# Determination of the strain along [001] under uniaxial stress that yields a prescribed electron mean free path at 300 K in ScPt3 (Cu3Au type)

At which strain along [001] under uniaxial stress does the electron mean free path at 300 K of ScPt3 (Cu3Au type) come to 8.5 nm, within 0.1 nm? This is determined below with PBEsol in the unnamed plane-wave code. The settings considered here are restricted to 0, +1.5, +3 and +4.5 %.

At +4.5 %, a value of 8.0 nm is obtained. The first calculation used the setting at one end of the range and gave a value below the target. The search was accordingly restricted to the remaining side, where +1.5 % yielded 8.9 nm.

A straight line through the last two runs reaches the target at about +2.8 %. The nearest available setting, +3 %, gives 8.5 nm. The target is thus reached within the tolerance, and the search was completed after three runs.